# Selecting by band gap among crystals of space group Fm-3m that contain oxygen

My question here is which of 13 crystals of space group Fm-3m that contain oxygen reaches a band gap of 0.9 eV, with a tolerance of 0.1 eV. I answered it by calculating candidates one after another with PBEsol in GPAW. Earlier calculations provide the formation energy of every candidate, and I collect them here.

```
candidate  formation energy (eV/atom)
HfRuPb2O6                     -1.7723
Sr2YFeO6                      -2.5290
ZrGe2SnO6                     -1.6206
Mg2ZrSnO6                     -2.1019
Ba2NaReO6                     -2.3660
SrTi2PbO6                     -2.7915
BaTi2SnO6                     -2.7207
ZnWPb2O6                      -1.6287
SrHf2PbO6                     -2.9486
CuPb2TeO6                     -0.9827
Sr2NiWO6                      -2.3692
SrZr2PbO6                     -2.9192
SrHfPb2O6                     -1.6025
```

My choice is guided by earlier results for crystals of space group Fm-3m that contain oxygen, in which those with a higher formation energy mostly show a smaller band gap.

For SrHf2PbO6, the first candidate, I obtain 3.1 eV. The result is above the target. Moving to a higher formation energy, I took HfRuPb2O6, at -1.7723 eV/atom, which gives 0.0 eV. A straight line through the last two results puts the target at a formation energy of about -2.1138 eV/atom. Of the remaining candidates, Mg2ZrSnO6 comes nearest, at -2.1019 eV/atom, and it gives 0.9 eV. That matches the target of 0.9 eV, and the search among the crystals is complete.